I wanted to find out which of 16 crystals that contain mercury had a mean nearest-neighbour distance of 2.128 Å, within 0.030 Å. The candidates were calculated one at a time with PBE in Quantum ESPRESSO. The table below gives the mean atomic mass of every candidate, which was known before the search.

```
candidate,structure,mean atomic mass (u)
Hg2PCl,R3m,116.9
ZnHg2Te3,Imm2,141.6
HgPb2B2O6,R-3m,66.6
ZnCd2Hg2Te5,R3m,132.9
HgCdTe2,R3m,142.1
HgPtPb4,I422,204.1
Fe3HgC,Pm-3m,76.0
CdHgSeS,Pmm2,106.0
Cd5HgTe3S3,Pm,103.5
Zr4CoHg,I422,104.1
Hg2Pb3Se2S3,R3m,127.7
Cs2HgPdI3Cl3,Fmm2,106.0
InHgAsS3,Cc,81.1
HgSbTe2,P-6m2,144.4
ZnCd2HgSe2S2,R3m,89.1
ZnHgSeS,R3m,94.3
```

Earlier results for crystals that contain mercury showed that those with a higher mean atomic mass mostly had a larger mean nearest-neighbour distance, and this was used to guide the choice of candidates. The search began with Hg2Pb3Se2S3. Its mean nearest-neighbour distance came out as 2.924 Å. This was too high, so a crystal with a lower mean atomic mass was chosen next: HgPb2B2O6, whose mean atomic mass was 66.6 u. It gave 1.727 Å. A linear estimate based on the last two results gave a mean atomic mass of about 87.1 u. The closest remaining candidate, ZnCd2HgSe2S2 at 89.1 u, gave 2.526 Å. From a straight line through the last two results, the target corresponded to a mean atomic mass of about 77.9 u. Among the candidates left, Fe3HgC was nearest at 76.0 u. Its result was 2.125 Å. This matched the target of 2.128 Å, and the search was stopped.